Question: what biaxial strain in the (001) plane gives BaSrZr2O6 (P4/mmm) a mean nearest-neighbour distance of 2.255 Å, within 0.001 Å? Runs at several settings with PBEsol in Quantum ESPRESSO 7.5 answer it. The available settings are -1.5, -0.75, 0, +0.75 and +1.5 %. Runs at other values are not possible.

Run 1 is at 0 %. It gives 2.242 Å. Current value: too low. Because stretching a crystal usually moves its atoms apart, the search moves toward +0.75 %. Result: 2.248 Å. From the last two results, a straight line meets the target at roughly +1.62 %. The run at +1.5 %, the closest available, gives 2.255 Å. With this, the target 2.255 Å is met within the tolerance. The search is complete.